**Finding the strain along [110] under uniaxial stress that gives Al3Mo (I4/mmm) a wanted volume per atom**

At which strain along [110] under uniaxial stress does the volume per atom of Al3Mo (I4/mmm) reach 15.332 Å³, within 0.010 Å³? This is answered with PBE calculations in VASP. The available settings are -0.8, 0, +0.8 and +1.6 %. Runs at other values are not possible.

Run 1 is at 0 %. It gives 15.177 Å³. Current value: too low. Because stretching a crystal usually gives it more volume, the search moves toward +0.8 %. Result: 15.257 Å³. Drawing a straight line through the last two points puts the target near +1.55 %. We run at +1.6 %, the closest setting, and get 15.336 Å³. That is close enough to the target 15.332 Å³, and the search ends after three runs.